# Adjustment of biaxial strain in the (110) plane to reach the required volume per atom of MgIn4HgS8 (F-43m)

Objective: find the biaxial strain in the (110) plane at which the volume per atom of MgIn4HgS8 (F-43m) reaches 23.38 Å³, within 0.06 Å³. Method: PBEsol calculations in the unnamed code. Runs are available only at the following settings: 0, +1.5, +3 and +4.5 %.

A first calculation at +1.5 % returns 22.99 Å³.

Status: too low. Because stretching a crystal usually gives it more volume, the search moves to +3 %, which yields 23.39 Å³.

This satisfies the tolerance, so no further runs are needed. Total: two runs.

Interpolated between runs, the value would be exactly 23.38 Å³ at roughly +2.96 %.